Candidates: 15 crystals that contain oxygen. Wanted: a longitudinal speed of sound of 5.73 km/s, tolerance 0.20 km/s. The longitudinal speed of sound is computed candidate by candidate with revPBE in SIESTA.

For each candidate, the mean nearest-neighbour distance is already known from earlier calculations. The values are:

| candidate | structure | mean nearest-neighbour distance (Å) |
|---|---|---|
| CaAg2O2 | C2/c | 2.1519 |
| LaScO3 | cubic perovskite | 2.2189 |
| LiBiO3 | R-3 | 2.1717 |
| HgO | zinc blende | 2.3005 |
| CaPbO2 | Pmma | 2.4289 |
| ScInO3 | cubic perovskite | 2.2134 |
| GeSiO3 | cubic perovskite | 1.9675 |
| HfGeO4 | Cmmm | 1.9863 |
| SnSiO4 | F-43m | 1.6896 |
| HgO | wurtzite | 2.2906 |
| CrWO6 | P4/mmm | 1.8543 |
| ReWO6 | P4/mmm | 1.8931 |
| ScGaO3 | R32 | 2.0311 |
| WO3 | P6/mmm | 1.9248 |
| SiPbO3 | cubic perovskite | 2.0455 |

The search relies on earlier results for crystals that contain oxygen. In these, the longitudinal speed of sound is mostly lower where the mean nearest-neighbour distance is larger.

The search starts with ScGaO3, which gives 7.52 km/s. That is too high. Next comes a crystal with a larger mean nearest-neighbour distance: ScInO3, at 2.2134 Å. It gives 5.85 km/s. ScInO3 meets the target with 5.85 km/s. The search took two runs.